Finding the biaxial strain in the (10-10) plane that gives SiBPN4 (R3) a chosen band gap

The aim is to find the biaxial strain in the (10-10) plane that brings the band gap of SiBPN4 (R3) to 5.19 eV within 0.02 eV. We calculate this with HSE06 in the unnamed plane-wave code. A relaxation with r2SCAN provides the crystal structures used here. We compute this quantity only at 0, +1.5, +3 and +4.5 %.

At 0 %, the calculation yields 5.64 eV.

Because the first run sits at an extreme setting and its value exceeds the target, every remaining candidate lies on one side. The next run uses +1.5 % and yields 5.51 eV.

Drawing a straight line through the two latest results places the target at about +5.2 %. At the nearest setting, +4.5 %, we find 5.19 eV.

This run satisfies the tolerance and completes the search.

The following table collects every run in the order we carried it out.

| strain (%) | band gap (eV) |
|---|---|
| 0 | 5.64 |
| 1.5 | 5.51 |
| 4.5 | 5.19 |